Among 9 sheets that contain chlorine, we seek one whose ionisation energy is 6.6 eV within 0.1 eV, calculating candidates one by one with rVV10 in the unnamed plane-wave code. From earlier work, the mean nearest-neighbour distance is available for each of the candidates, and is collected in the following table.

| candidate | form | mean nearest-neighbour distance (Å) |
|---|---|---|
| CaCl2O4 | single layer | 1.728 |
| MnCl3 | 2 layers | 2.289 |
| CrCl3 | single layer | 2.368 |
| CoCl2 | 4 layers | 2.455 |
| MgCl2 | single layer | 2.522 |
| TiGaCl6 | 2 layers | 2.419 |
| CrClO | single layer | 2.111 |
| FeCl3 | 3 layers | 2.407 |
| CdNiCl4 | single layer | 2.482 |

The choice is guided by earlier results for sheets that contain chlorine, in which the ionisation energy is mostly higher where the mean nearest-neighbour distance is larger.

First in line is CrCl3, with a calculated ionisation energy of 6.9 eV. Being too high, the result points towards a smaller mean nearest-neighbour distance. The choice falls on MnCl3 (2.289 Å), which gives 6.6 eV. The target of 6.6 eV is matched to within the tolerance, and the search among the crystals stops here.